## Finding a suitable ionisation energy among films that contain oxygen

The task was to find which of 9 films that contain oxygen had an ionisation energy of 6.1 eV, within 0.1 eV. The ionisation energy was calculated with vdW-DF-cx in SIESTA for one candidate at a time. For the geometry, structures that had previously been relaxed with PBEsol were used.

The table below lists the band gap of each candidate, taken from earlier calculations.

| candidate | crystal structure | film | band gap (eV) |
|---|---|---|---|
| Y2SO2(11-20) | P-3m1 | 3.8 Å | 2.7 |
| HfO2(100) | Pca2_1 | 7.8 Å | 4.1 |
| MgZn3O4(010) | Cm | 4.9 Å | 2.1 |
| ZrO2(100) | Pca2_1 | 5.3 Å | 3.7 |
| ZrHfO4(110) | I4_1/a | 3.6 Å | 3.6 |
| MgZnO2(010) | C2/m | 4.5 Å | 0.2 |
| Li2NbBiO6(11-20) | R-3 | 5.2 Å | 1.1 |
| ZrTiO4(001) | P2_1 | 5.1 Å | 2.7 |
| Ge2N2O(110) | Cmc2_1 | 9.8 Å | 2.0 |

For films that contain oxygen, earlier results had shown that a larger band gap mostly went with a higher ionisation energy. The next candidate was chosen with this in mind.

I started with ZrTiO4(001), which gave 4.4 eV.

Because the result was too low, the search turned to a larger band gap. ZrO2(100), with a band gap of 3.7 eV, gave 7.1 eV.

From a straight line through the last two results, the target corresponded to a band gap of about 3.3 eV. Among the candidates left, ZrHfO4(110) was nearest at 3.6 eV. Its result was 6.0 eV.

Since this was close enough to 6.1 eV, this crystal was the one looked for and the search ended after three runs.